### Matching a target ionisation energy within films with (11-20) faces

One candidate at a time, HSE03 runs in VASP 6.6.1 look for a crystal among 14 films with (11-20) faces with an ionisation energy of 5.56 eV, within 0.10 eV. The structures were relaxed beforehand with PBEsol, a different method.

Earlier calculations give the band gap of each candidate:

```
candidate	crystal structure	film	band gap (eV)
AgHF2(11-20)	R-3m	3.7 Å	4.132
Tl3IBr2(11-20)	P-6m2	4.5 Å	3.153
Pb5TeSe2S2(11-20)	R-3m	4.3 Å	1.862
GaInAs2(11-20)	R3m	10.4 Å	1.203
Sc2Al3B5N10(11-20)	–	7 Å, Sc at the surface	2.176
LiAlS2(11-20)	P3m1	11.3 Å	3.196
In3SbAs2(11-20)	P3m1	4.4 Å	1.792
ZnHgSe2(11-20)	P3m1	8.3 Å	1.928
SrCaAl4Si4(11-20)	–	8 Å, Ca at the surface	0.825
Mg2BrCl3(11-20)	P-6m2	4.3 Å	4.658
Zn3BeSeS3(11-20)	P3m1	9.4 Å	3.435
Mg3Bi2(11-20)	P-3m1	4.7 Å	1.261
Be3Si3SbP5(11-20)	–	11 Å, Sb at the surface	0.633
AlBN2(11-20)	–	7 Å, Al at the surface	3.026
```

Earlier results for films with (11-20) faces show that a larger band gap mostly goes with a higher ionisation energy, which guides the choice.

1. The search starts with Sc2Al3B5N10(11-20), which gives 3.53 eV.
2. Since the result falls short of the target, the next candidate is chosen with a larger band gap. This is AgHF2(11-20), with a band gap of 4.132 eV, and its calculation yields 7.55 eV.
3. Linear estimate: a band gap of about 3.164 eV. Nearest remaining candidate Tl3IBr2(11-20) (3.153 eV), result 5.57 eV.

This is the crystal that was wanted, and the search ends.